The task is to find, among 8 crystals that contain sulfur, one with a degree of spin polarisation near the Fermi level of 52 %, within 1 %. Candidates are calculated one after another with PBE in VASP. Before these calculations, all structures were relaxed with a different method, PBE+D3(BJ). The mean atomic mass of each candidate is already known and is listed below.

```
candidate  structure  mean atomic mass (u)
ZrVS4          P-6m2                    45
VMoSeS3         P3m1                    54
VSnSeS3         P3m1                    57
VSn2S6         P-3m1                    53
TaReSe2S2       P3m1                    98
VWSeS3          P3m1                    68
VBiS4          P-6m2                    65
TaReSe2S2      P-6m2                    98
```

We can use a trend from earlier results for crystals that contain sulfur: those with a higher mean atomic mass mostly show a lower degree of spin polarisation near the Fermi level.

The first candidate is VWSeS3, and its degree of spin polarisation near the Fermi level comes out as 45 %.

The result is too low. Going to a lower mean atomic mass leads us to VBiS4 (mean atomic mass 65 u), with a result of 19 %.

Contrary to the rule of thumb, VBiS4 takes us away from the target. More than the mean atomic mass is at play, so the search continues. Because the last result is too low, the next choice is ZrVS4, a crystal with a lower mean atomic mass (45 u). It gives 52 %.

The result is within the tolerance, so this is the crystal we were looking for.